Searching crystals of space group P4/mmm that contain palladium for a target net spin moment per atom

The question here is which of 9 crystals of space group P4/mmm that contain palladium has a net spin moment per atom of 0.28 μB, within 0.06 μB. The net spin moment per atom is calculated with revTPSS in VASP 6.6.1, one candidate at a time. The structures used here are not relaxed with the same method. They were relaxed earlier with PBEsol.

The density of states near the Fermi level of each candidate is known from earlier calculations and is listed below.

| candidate | DOS within 0.2 eV of the Fermi level (states/eV per atom) |
|---|---|
| FeNi2Pd | 0.7 |
| MnFePd6 | 0.7 |
| FeCo2Pd | 0.8 |
| Fe2CoPd | 0.6 |
| Fe2NiPd | 0.6 |
| Mn5Co4Pd | 0.7 |
| AlNi6Pd | 1.2 |
| TiCu2Pd | 1.2 |
| FePdPt2 | 0.9 |

Earlier results for crystals of space group P4/mmm that contain palladium show that those with a higher density of states near the Fermi level mostly have a smaller net spin moment per atom. This guides the choice of the next candidate. The first candidate is Fe2CoPd, whose net spin moment per atom comes out at 1.94 μB. The result lies above the target, so the search moves to a higher density of states near the Fermi level. AlNi6Pd, at 1.2 states/eV per atom, gives 0.31 μB. So this is the crystal that was looked for, and no further candidates need to be checked.